Finding the strain along [100] under uniaxial stress that gives Ga3AsP2 (P-4m2) a desired band gap

The question here is at which strain along [100] under uniaxial stress the band gap of Ga3AsP2 (P-4m2) reaches 1.32 eV, within 0.01 eV. Calculations with PBE in GPAW 26.7.0 are used to answer it. The crystal structures had been relaxed beforehand with PBEsol. Calculations are available only at the following settings: 0, +0.75, +1.5 and +2.25 %.

A first calculation at 0 % yields 1.39 eV.

Starting at the limit of the range, the first run gave too high a value. The remaining settings all lie on one side of it. Of these, +1.5 % comes next. Its run gives 1.24 eV.

Drawing a straight line through the two most recent results, the target lies at roughly +0.70 %. At the nearest setting, +0.75 %, the result is 1.32 eV.

This is within the tolerance, so the search ends here after three runs.